# Search among films that contain oxygen for a wanted electron affinity

We searched 17 films that contain oxygen for one with an electron affinity of 3.829 eV, within 0.200 eV, calculating the electron affinity of each candidate in turn with PBE+D3(BJ) in SIESTA. The calculations started from crystal structures that had been relaxed with PBEsol. We started from the band gap of the candidates, which earlier calculations had already provided, as given below.

| candidate | crystal structure | film | band gap (eV) |
|---|---|---|---|
| CdO(10-10) | wurtzite | 15.7 Å | 0.258 |
| SiGeN2O(100) | P2_1 | 14.4 Å | 2.986 |
| Ba2CaB2O6(100) | C2/m | 4.2 Å | 2.528 |
| GeO2(100) | rutile | 13.3 Å | 1.808 |
| MgZn2CdO4(010) | Cm | 6.6 Å | 1.596 |
| MgZnO2(11-20) | R3m | 9.7 Å | 2.039 |
| GaInO3(10-10) | P6_3/mmc | 8.6 Å | 1.181 |
| Bi2SeO2(101) | I4/mmm | 11.1 Å | 1.381 |
| SiO2(001) | P4_12_12 | 21.1 Å | 4.041 |
| MgSn2O5(001) | Cmcm | 15.3 Å | 0.955 |
| Si3GeO8(001) | Immm | 9.1 Å | 2.139 |
| SnO2(0001) | P3_121 | 6.3 Å | 1.487 |
| LiAlO2(11-20) | R-3m | 8.4 Å | 3.625 |
| AlInCu2O4(10-10) | P-3m1 | 10.6 Å | 0.526 |
| La2S2O(010) | Pnma | 8.1 Å | 2.211 |
| ZnSb2O6(001) | P4_2/mnm | 18.7 Å | 0.625 |
| ZnSnO3(001) | C2/m | 17.7 Å | 1.341 |

Among films that contain oxygen, earlier results indicated that the electron affinity was mostly smaller where the band gap was larger. The search was guided by this.

The search began with CdO(10-10). Its electron affinity was calculated as 5.285 eV.

Since the value was too high, the next candidate had a larger band gap. This was ZnSnO3(001), with a band gap of 1.341 eV, and it gave 6.118 eV.

Against expectation from the rule of thumb, the value for ZnSnO3(001) moved away from the target, so other factors besides band gap played a part. The search was continued. With the result too high, we chose SiGeN2O(100), whose band gap of 2.986 eV was larger. Its calculation gave 3.750 eV.

That result matched 3.829 eV within the tolerance, so the search stopped after three runs.